**Finding a crystal with a set band gap among crystals of space group Pnnm**

The search covers 9 crystals of space group Pnnm. Target: a band gap of 1.536 eV, within 0.200 eV. Each candidate is calculated in turn, with HSEsol in VASP. Before these calculations, each structure was relaxed with PBEsol.

The mean atomic mass of all candidates is already at hand:

| candidate | mean atomic mass (u) |
|---|---|
| FeAs2 | 69 |
| OsSe2 | 116 |
| MgCl2 | 32 |
| CaCl2 | 37 |
| Ca3In2As4 | 72 |
| IrTe2 | 149 |
| SrCl2 | 53 |
| OsP2 | 84 |
| FeP2 | 39 |

For crystals of space group Pnnm, mean atomic mass and band gap tend to move in opposite directions. Earlier results show a higher mean atomic mass mostly paired with a smaller band gap. This steers the choice.

The search starts with IrTe2. The result is 0.000 eV.

This undershoots. The search turns to OsSe2, whose mean atomic mass is lower at 116 u. The result is 0.974 eV.

The linear estimate calls for a mean atomic mass near 97 u. The closest remaining candidate is OsP2, with 84 u. The result is 1.478 eV.

This is the crystal that was looked for. The search took three runs.